The goal is an ionisation energy of 5.2 eV, within 0.1 eV. We test 8 films with (001) faces one by one, using PBEsol in CP2K.

For each candidate, the band gap is known from earlier calculations. The values are as follows.

```
candidate,crystal structure,film,band gap (eV)
Al2SiO5(001),Cmcm,9.1 Å,5.125
Sr10N5Cl2F3(001),–,"13 Å, Cl at the surface",1.289
HfO2(001),rutile,8.0 Å,3.296
RuTe2(001),Pa-3,9.6 Å,0.364
LaTaO4(001),P2_1/c,7.6 Å,4.033
ZrNF(001),P2_1/c,10.6 Å,1.779
Sr10H2N5F3(001),–,"13 Å, H at the surface",1.628
Ge(001),diamond,"4.3 Å, H-capped",2.046
```

The choice follows a trend from earlier results for films with (001) faces: where the band gap is larger, the ionisation energy is mostly higher. First, Sr10N5Cl2F3(001): the ionisation energy is 3.3 eV. Below the target, the search moves to a larger band gap and takes HfO2(001) (3.296 eV). This gives 5.2 eV. The result for HfO2(001) is 5.2 eV, within the tolerance. The search needed two runs.